Here 10 sheets that contain selenium are searched for an energy above the bulk of 0.44 J/m², within 0.01 J/m², with one candidate at a time calculated by PBE+D3(BJ) in Quantum ESPRESSO.

Listed below is the mean nearest-neighbour distance of each candidate, taken from earlier calculations.

| candidate | form | mean nearest-neighbour distance (Å) |
|---|---|---|
| Bi2TeSeS | single layer | 2.94 |
| ZnSnSe2 | single layer | 2.56 |
| Ga2SeS | single layer | 2.41 |
| Bi2Se2S | 2 layers | 2.87 |
| In2SeS | 3 layers | 2.60 |
| GaInSeS | 2 layers | 2.51 |
| GeSe2 | 2 layers | 2.57 |
| Bi2Se3 | 2 layers | 2.90 |
| Bi3Se4 | 2 layers | 2.90 |
| Bi2Sb2Te3Se3 | single layer | 2.90 |

Among sheets that contain selenium, a larger mean nearest-neighbour distance has mostly gone with a higher energy above the bulk in earlier results, and this guides the search.

1. The search starts with ZnSnSe2, which gives 0.36 J/m².
2. Since the result is too low, the next candidate has a larger mean nearest-neighbour distance. This is Bi2Se2S, at 2.87 Å, and it gives 0.40 J/m².
3. Too low a result calls for a larger mean nearest-neighbour distance, and Bi2Se3, with 2.90 Å, gives 0.41 J/m².
4. With the result below the target, Bi2TeSeS is chosen for its larger mean nearest-neighbour distance of 2.94 Å. It gives 0.44 J/m².

The crystal thus meets the target within the tolerance, and the search ended.